The question here is which biaxial strain in the (0001) plane gives LiAlO2 (R-3m) a maximum zone-centre phonon frequency without LO shift of 738.4 cm⁻¹, to within 3.0 cm⁻¹. Calculations with PBEsol, run in VASP 6.6.1, are used to answer it. Calculations are available only at the following settings: -2.4, -1.2, 0, +1.2 and +2.4 %.

At 0 %, the starting point, the calculation gives 714.2 cm⁻¹. Since the result is too low and the direction of change is not yet known, a second setting, +2.4 %, is tested. It gives 684.7 cm⁻¹. A straight line through the last two runs reaches the target at about −2.0 %. The nearest available setting is −2.4 %, which gives 745.5 cm⁻¹. With the target between the values at −2.4 % and 0 %, the next setting is −1.2 %, which lies between them. The result is 729.5 cm⁻¹. The target of 738.4 cm⁻¹ lies between the results for −2.4 % and −1.2 %, which are neighbouring settings, but neither result is within the tolerance. The closest is −2.4 %, with 745.5 cm⁻¹. A straight line between the two results reaches the target at about −1.9 %.